**Tuning the lattice parameter c of Li4MgZnSiGeO8 (Pm) through the pressure**

To find the pressure at which Li4MgZnSiGeO8 (Pm) has a lattice parameter c of 5.38 Å, within 0.01 Å, a series of rigid-ion Morse calculations was run in LAMMPS 22 Jul 2025. Runs can be performed at 0, 1.5, 3, 4.5 and 6 GPa, and at no settings in between.

A first calculation at 0 GPa returns 5.41 Å. At this point the result is too high. It is known that pressure usually shortens the lattice parameters. This points the search toward 3 GPa, where the value is 5.35 Å.

A linear estimate from the last two results places the target near 1.5 GPa, so the next run is at 1.5 GPa, the closest available setting. It yields 5.38 Å. Since this falls within the tolerance, the search is finished.